# Choice of pressure to reach a specified density for GaAs (zinc blende)

The aim is to find the pressure at which the density of GaAs (zinc blende) reaches 5.556 g/cm³, to within 0.030 g/cm³. This is answered with PBEsol calculations in Quantum ESPRESSO. The available runs are restricted to 0, 2, 4, 6 and 8 GPa.

At 6 GPa, the starting point, the result is 5.694 g/cm³. It is known that pressure raises the density. With the present value too high, the search therefore moves to 2 GPa, which returns 5.437 g/cm³. Fitting a straight line to the last two results puts the target at roughly 3.9 GPa. The closest setting that can be used is 4 GPa, and it gives 5.570 g/cm³. That lies within tolerance of the target of 5.556 g/cm³, and the search stops after three runs.